Finding the share of Br replaced by Cl that gives CsPbBr3 (cubic perovskite) a target mean nearest-neighbour distance

For CsPbBr3 (cubic perovskite), the share of Br replaced by Cl is varied until the mean nearest-neighbour distance reaches 3.220 Å within 0.007 Å. Each run is an r2SCAN calculation in GPAW. At present, the runs are limited to 0, 33.3, 66.7 and 100 %.

First, at 33.3 %: 3.142 Å.

At this point the value is too low. To find out which way to go, a run at 100 % is added, and it gives 3.068 Å.

That step moved away from the target. Going to the other side, the run at 0 % gives 3.216 Å.

That result is close enough to 3.220 Å, and the search stops after three runs.